Identifying a crystal with a prescribed minimum direct gap among crystals that contain germanium

Calculations with PBEsol in Quantum ESPRESSO 7.5 are used to find, among 13 crystals that contain germanium, a crystal with a minimum direct gap of 1.37 eV, within 0.10 eV. The candidates are treated one at a time.

Previous calculations have established the formation energy of each candidate. The table below presents these values.

<table>
<tr><th>candidate</th><th>formation energy (eV/atom)</th></tr>
<tr><td>ScTaGe2O6 (Fm-3m)</td><td>-2.056</td></tr>
<tr><td>GePb4TeSe4 (R3m)</td><td>-0.438</td></tr>
<tr><td>ZrPtGe (half-Heusler)</td><td>-1.034</td></tr>
<tr><td>LaTaGe2O8 (I-4m2)</td><td>-2.352</td></tr>
<tr><td>Si2GeN4 (Imma)</td><td>-0.771</td></tr>
<tr><td>GePb3O5 (I4/mcm)</td><td>-1.283</td></tr>
<tr><td>Hf2GeSnO8 (C2/m)</td><td>-2.422</td></tr>
<tr><td>ZrSi2GeO8 (I-42m)</td><td>-2.404</td></tr>
<tr><td>ZrGe2O6 (C222)</td><td>-2.160</td></tr>
<tr><td>Ag2GeO2 (C2/c)</td><td>-0.561</td></tr>
<tr><td>Si3GeO8 (P3m1)</td><td>-2.505</td></tr>
<tr><td>GeO2 (P3_121)</td><td>-1.681</td></tr>
<tr><td>Ge3Pb5O8 (Imm2)</td><td>-1.145</td></tr>
</table>

For crystals that contain germanium, previous results suggest that the formation energy and the minimum direct gap tend to move in opposite directions: those with a higher formation energy mostly have a smaller minimum direct gap. This serves as a guide in the present search. For GePb3O5, the first crystal considered, the minimum direct gap comes out as 1.76 eV. Since the result exceeds the target, the next candidate is chosen with a higher formation energy. This is ZrPtGe, with a formation energy of -1.034 eV/atom, and its calculation yields 1.87 eV. The value obtained for ZrPtGe moved in the wrong direction, indicating that the formation energy is not all that governs the result. Since the result exceeds the target, the next candidate is chosen with a higher formation energy. This is Si2GeN4, with a formation energy of -0.771 eV/atom, and its calculation yields 1.83 eV. This value is too high, so a crystal with a higher formation energy is considered next: Ag2GeO2, whose formation energy is -0.561 eV/atom. It gives 1.40 eV. With this result, the crystal sought has been found, the target of 1.37 eV having been met after four runs.